At which biaxial strain in the (0001) plane does the band gap of CdZnS2 (P3m1) reach 1.489 eV, within 0.004 eV? LDA calculations in SIESTA 5.4.2 answer this. The answer is limited to the computed settings, which are -2, -1, 0, +1 and +2 %.

A first calculation at 0 % yields 1.460 eV.
Too low so far. A second run at -2 % fixes the direction and gives 1.365 eV.
A straight line through the last two runs reaches the target at about +0.6 %. The nearest available setting, +1 %, gives 1.480 eV.
Since the last step fell short in the right direction, the search moves on to +2 %. The result is 1.491 eV.
The result lies within the tolerance, and the search stops here.
Exactly 1.489 eV would lie at about +1.82 %, interpolated between the runs.